Finding the biaxial strain in the (0001) plane that gives Al2SeS (P3m1) a chosen minimum direct gap

The task is to find the biaxial strain in the (0001) plane at which the minimum direct gap of Al2SeS (P3m1) reaches 2.27 eV, within 0.01 eV. We answer this with LDA calculations in GPAW 26.7.0. In this workflow the setting can take the values -0.8, 0, +0.8 and +1.6 % and nothing in between.

We start at +1.6 % and obtain 1.96 eV. The first run used the setting at one end of the available range, and its result was too low. That leaves only the settings on one side, so the workflow moves on to +0.8 %, which gives 2.15 eV. A linear estimate based on the last two runs points to about +0.29 %. At 0 %, the closest setting available, we obtain 2.27 eV. This meets the target within the tolerance, and the search is complete after three runs.